Target: an elastic constant C11 of 382 GPa, within 10 GPa, among 13 crystals that contain carbon. Method: PET-MAD-S 1.6 in UPET, one candidate per run.

Before the search starts, the formation energy of the candidates is already available from earlier calculations. The values are collected here.

| candidate | formation energy (eV/atom) |
|---|---|
| Zr3C2 (P-3m1) | -0.880 |
| TaSiC2 (R3m) | -0.055 |
| Zr3CN (R-3) | -1.262 |
| Al2W4CN (P-3m1) | -0.045 |
| TiSi2C3 (P3m1) | -0.264 |
| TiTaNbC3 (I4mm) | -0.860 |
| HfTiCN (P4/mmm) | -1.552 |
| Ta4MoC5 (R-3m) | -0.569 |
| GeSn6C5 (R3) | 0.755 |
| HfNbCN (P4/mmm) | -1.279 |
| WC (wurtzite) | 0.424 |
| TaNb3C4 (Pm-3m) | -0.704 |
| GeSn5C4 (R3m) | 0.716 |

The choice of candidates is guided by a trend seen in earlier results for crystals that contain carbon: where the formation energy is higher, the elastic constant C11 is mostly lower.

Starting with Ta4MoC5, the calculated elastic constant C11 is 440 GPa. The result lies above the target, which points to a higher formation energy. The next candidate is TaSiC2, with -0.055 eV/atom, and it gives 371 GPa. The value is too low, so the search turns to a lower formation energy: TiSi2C3, at -0.264 eV/atom, gives 389 GPa. With this the search is complete. This crystal meets the target of 382 GPa within the tolerance.